This section determines which biaxial strain in the (0001) plane brings the mean nearest-neighbour distance of SiO2 (P3_221) to 1.6415 Å within 0.0006 Å, using Tersoff in LAMMPS 22 Jul 2025. Calculations are available only at -2.4, -1.2, 0, +1.2 and +2.4 %.

A first calculation at 0 % yields 1.6373 Å. So far the value is too low. It is known that stretching a crystal usually moves its atoms apart. The next run accordingly used +2.4 % and obtained 1.6428 Å. Because the target lies between the values at 0 % and +2.4 %, the search continues at +1.2 %, where the result is 1.6399 Å. The search ends without a suitable setting. The target 1.6415 Å lies between the results for the neighbouring settings +1.2 % and +2.4 %, but neither falls within the tolerance. The closest is +2.4 %, with 1.6428 Å, and a straight line between the two results reaches the target at about +1.9 %.